Screening crystals that contain indium by volume per atom

This search goes through 13 crystals that contain indium for a volume per atom of 10.4 Å³, within 0.8 Å³. PET-OMAD-S calculations in UPET treat one candidate at a time.

The mean atomic mass of each candidate is already known:

```json
[
  {"candidate": "In3Sb2As", "structure": "I-4m2", "mean atomic mass (u)": 110.48},
  {"candidate": "InSn", "structure": "C2/m", "mean atomic mass (u)": 116.76},
  {"candidate": "LiIn2Ir", "structure": "Heusler", "mean atomic mass (u)": 107.20},
  {"candidate": "AlGa4InN6", "structure": "P3m1", "mean atomic mass (u)": 42.06},
  {"candidate": "V2GaInO8", "structure": "P-1", "mean atomic mass (u)": 34.53},
  {"candidate": "TaInO4", "structure": "I4_1/amd", "mean atomic mass (u)": 59.96},
  {"candidate": "In2NiCu2Ag3", "structure": "R3m", "mean atomic mass (u)": 92.38},
  {"candidate": "InAlSb2", "structure": "R3m", "mean atomic mass (u)": 96.33},
  {"candidate": "GaInBiSb", "structure": "R3m", "mean atomic mass (u)": 128.82},
  {"candidate": "In3AsN2", "structure": "I-4m2", "mean atomic mass (u)": 74.57},
  {"candidate": "Al3InAs4", "structure": "Cm", "mean atomic mass (u)": 61.93},
  {"candidate": "Sc2AlInN4", "structure": "P3m1", "mean atomic mass (u)": 35.97},
  {"candidate": "CaIn2Sn", "structure": "P4/mmm", "mean atomic mass (u)": 97.11}
]
```

Among crystals that contain indium, a higher mean atomic mass has mostly gone with a larger volume per atom in earlier results. The choice follows this trend. The search starts with LiIn2Ir, which gives 16.7 Å³. The result exceeds the target, so a crystal with a lower mean atomic mass follows. In3AsN2, with 74.57 u, gives 19.1 Å³. In3AsN2 breaks the rule of thumb by moving away from the target. The mean atomic mass is not the only factor. The search continues from here. Since the value is too high, AlGa4InN6 is tried next for its lower mean atomic mass of 42.06 u. It gives 11.9 Å³. By a straight line through the two latest results, the target lies near a mean atomic mass of 35.29 u. Sc2AlInN4, at 35.97 u, is nearest and gives 13.5 Å³. The result for Sc2AlInN4 moved away from the target, against the rule of thumb. So the mean atomic mass is not all that counts. The search continues. Since the value is too high, V2GaInO8 is tried next for its lower mean atomic mass of 34.53 u. It gives 10.4 Å³. The result lies within the tolerance, so this is the crystal being sought.